# Search over biaxial strain in the (0001) plane for a wanted Fermi velocity of TiCrC2 (R-3m)

The question addressed is which biaxial strain in the (0001) plane gives TiCrC2 (R-3m) a Fermi velocity of 3.017 ×10⁵ m/s to within 0.020 ×10⁵ m/s. The answer comes from a series of PBE calculations in CP2K. These calculations start from structures relaxed in a preceding step with PBEsol. Runs are possible only at the following settings: -1.6, -0.8, 0 and +0.8 %.

The search begins at 0 %, where the calculation gives 2.804 ×10⁵ m/s. Because the result is too low and one run cannot tell which way to go, +0.8 % is tried as a second setting, giving 2.688 ×10⁵ m/s. From the last two points, a linear estimate places the target at roughly -1.47 %. The run at -1.6 %, the closest setting on offer, returns 3.024 ×10⁵ m/s. This result lies within the tolerance around the target of 3.017 ×10⁵ m/s, so the search stops here after three runs.